Here I determine, with PBEsol calculations in the unnamed code, the pressure at which RhO2 (rutile) has a basal-plane Drude plasma energy of 3.934 eV within 0.005 eV. Runs were possible only at 0, 1.5, 3 and 6 GPa, so the answer is limited to these settings.

The run at 0 GPa comes first and gives 3.921 eV. The first run uses the setting at one end of the range and gives a value that is too low. Only settings on one side remain, so 1.5 GPa comes next. It gives 3.946 eV. Between 0 GPa and 1.5 GPa there is no further setting to try, and the target of 3.934 eV lies between their results. Neither result is within the tolerance, so I report the closer one, 1.5 GPa, with 3.946 eV. Linear interpolation suggests the target would be reached at about 0.8 GPa.